The target is a volume per atom of 16.82 Å³ ± 0.04 Å³ for TaVO5 (I4mm). The pressure is varied, and each setting is evaluated with PBE in SIESTA. The runs are restricted to the settings 0, 2, 4 and 6 GPa.

Starting at 0 GPa gave 17.30 Å³. Because pressure lowers the volume per atom, a result that is too high indicates on which side the next setting lies. 4 GPa was therefore run, giving 16.81 Å³. The target of 16.82 Å³ is thereby met within the tolerance, and the search was stopped.